**Selecting from crystals of three elements by maximum zone-centre phonon frequency without LO shift**

Which of 11 crystals of three elements has a maximum zone-centre phonon frequency without LO shift of 338 cm⁻¹, within 40 cm⁻¹? We answer this one candidate at a time. Each calculation uses GFN1-xTB in tblite 0.8.0. Each candidate's volume per atom was calculated before. The values are listed here.

| candidate | structure | volume per atom (Å³) |
|---|---|---|
| FeB3N4 | P-6m2 | 10.160 |
| In4SbP3 | P-43m | 28.230 |
| WSeS | P-3m1 | 17.944 |
| CdAgC12 | P6/mmm | 14.688 |
| HfGa4O8 | C2/m | 12.195 |
| Co3RhSi4 | R3 | 12.202 |
| Al5AsP4 | R3m | 21.472 |
| V4CN3 | Pm-3m | 8.431 |
| B5P3N2 | Imm2 | 9.325 |
| W2SeS3 | Pmm2 | 17.457 |
| HfSi5N8 | R-3m | 9.414 |

Earlier results for crystals of three elements show a pattern. Those with a larger volume per atom mostly have a lower maximum zone-centre phonon frequency without LO shift. This guides the choice. The first candidate is Co3RhSi4. Its maximum zone-centre phonon frequency without LO shift comes out as 391 cm⁻¹. Too high. The next candidate needs a larger volume per atom. We take CdAgC12, at 14.688 Å³. The result is 1480 cm⁻¹. This result of CdAgC12 runs against the guide. So the volume per atom is not the only thing that counts. We go on with the search. Being too high, this value points to a crystal with a larger volume per atom. In4SbP3, with 28.230 Å³, is calculated next and gives 326 cm⁻¹. This crystal fits. The search is complete after three runs.